Runs with SevenNet-l3i5 in SevenNet are used to find the biaxial strain in the (0001) plane at which the in-plane stress of ZrNbN2 (P-6m2) equals 13.79 GPa within 2.00 GPa. Calculations are available only at the following settings: -3, -1.5, +1.5 and +3 %.

The first run, at +1.5 %, gives 7.45 GPa. The value so far is too low. Since more stretching needs more tensile stress, the next run moves to +3 %, which gives 13.90 GPa. The search is complete, since the result now meets the target of 13.79 GPa within the tolerance. It used two runs.